## BaLaSn2O6 (R32): finding the pressure that gives the wanted lattice parameter c

To find the pressure at which the lattice parameter c of BaLaSn2O6 (R32) comes to 14.06 Å (within 0.03 Å), I ran PBE calculations in VASP 6.6.1. As for the grid, it covers 0, 3, 6 and 12 GPa and nothing in between, since no other settings could be run.

At 6 GPa, the first calculation comes out at 14.28 Å.

The value so far is too high. Since pressure usually shortens the lattice parameters, the next setting to try is 12 GPa, which gave 14.05 Å.

That matches 14.06 Å within tolerance, so the search is done.

To hit 14.06 Å exactly, interpolation between runs suggests about 11.74 GPa.